## Search over pressure for a wanted volume per atom of Si3C (R3m)

The pressure at which the volume per atom of Si3C (R3m) reaches 13.4 Å³, within 0.1 Å³, was determined by calculations with PBE in the unnamed plane-wave code. No runs can be made at settings other than 0, 5, 10, 15 and 20 GPa.

At 0 GPa, the first run gave 14.8 Å³.
Because the result so far was too high and pressure lowers the volume per atom, 10 GPa was chosen next. It gave 13.4 Å³.
This agrees with the target of 13.4 Å³ within the tolerance. In total, two runs were made.